Search over pressure for the maximum zone-centre phonon frequency without LO shift of ZnSiN2 (R3m)

ZnSiN2 (R3m): the pressure that gives a maximum zone-centre phonon frequency without LO shift of 1028.7 cm⁻¹ within 3.0 cm⁻¹ is sought. Each run uses PBE+D3(BJ) in VASP. Runs are possible only at 0, 3, 6 and 9 GPa.

The starting run, at 0 GPa, yields 1006.5 cm⁻¹. Starting at an end of the range gave a value that was too low. That leaves settings on one side only. The next run uses 3 GPa and gives 1020.5 cm⁻¹.

A straight line through the last two runs reaches the target near 4.8 GPa. Nearest available setting 6 GPa gives 1033.9 cm⁻¹. The search ends without a match. The target of 1028.7 cm⁻¹ falls between the results for 3 GPa and 6 GPa, two neighbouring settings, and both miss the tolerance. 6 GPa comes closest, with 1033.9 cm⁻¹. Linear interpolation puts the target near 4.8 GPa.